The goal is to find the strain along [100] under uniaxial stress at which the mean nearest-neighbour distance for ScAl2GaN4 (P4mm) comes to 2.031 Å, within 0.001 Å. I ran PBE calculations in VASP 6.6.1 at several settings. Keep in mind that runs are only possible at -3, -2, -1 and 0 %, so the answer has to be one of those settings.

Starting at −1 %, the result is 2.027 Å. That falls short of the target. To find the direction, the second run is at −3 %, giving 2.036 Å. The linear estimate from the last two runs is about −1.9 %. I used the nearest available setting, −2 %, and got 2.031 Å. This one is inside the tolerance, which ends the search.